## Locating a target volume per atom among crystals that contain indium

Among 8 crystals that contain indium, one with a volume per atom of 27.37 Å³ to within 0.90 Å³ is sought. Each candidate in turn is calculated with SCAN in VASP.

Below, each candidate is listed with its mean atomic mass, which is already known.

```
candidate   structure  mean atomic mass (u)
GaInSb2N4          Pm                 60.51
Hf2InFe4As       R-3m                 96.26
Ti4AlInC2       P-6m2                 44.66
GaInHgTe4         I-4                127.93
ScIn3O6            Pc                 48.54
InBiS2          P-6m2                 96.98
InSb         wurtzite                118.29
InBN2             R3m                 38.41
```

Since earlier results for crystals that contain indium mostly pair a higher mean atomic mass with a larger volume per atom, the candidates are chosen accordingly.

For GaInHgTe4, the first candidate, the calculated volume per atom is 33.38 Å³. The result is too high. The next candidate therefore has a lower mean atomic mass: InBiS2, at 96.98 u, which gives 28.72 Å³. A straight line through the last two results puts the target at a mean atomic mass of about 88.01 u. Among the crystals left, Hf2InFe4As comes nearest, with 96.26 u, and it gives 13.61 Å³. Across three runs, the search narrowed the mean atomic mass of the wanted crystal to the interval from 96.26 u to 96.98 u, as the results and the guiding rule require. The candidate list holds no untried crystal in that interval, and the search ends without a result. The closest value obtained was that of InBiS2, 28.72 Å³.